We look for the strain along [0001] under uniaxial stress that gives YSc2InN4 (R-3m) an effective hole mass of 0.562 mₑ, within 0.006 mₑ, using optB88-vdW calculations in CP2K. These calculations start from structures that had already been relaxed with PBEsol. The available runs cover -3.6, -2.4, -1.2 and 0 % and nothing in between.

The search opens at 0 %, where the result is 0.416 mₑ.

With the first run at an extreme setting already falling short, the search can move in one direction only. It continues with −2.4 % and obtains 0.574 mₑ.

One result at −2.4 % lies on one side of the target and one at 0 % on the other, so we run at −1.2 % in between and obtain 0.545 mₑ.

None of the settings works. The target of 0.562 mₑ lies between the values from −2.4 % and −1.2 %, adjacent settings that both fall outside the tolerance. Of these, −2.4 % is closer, with 0.574 mₑ. Interpolating linearly, the target corresponds to about −1.9 %.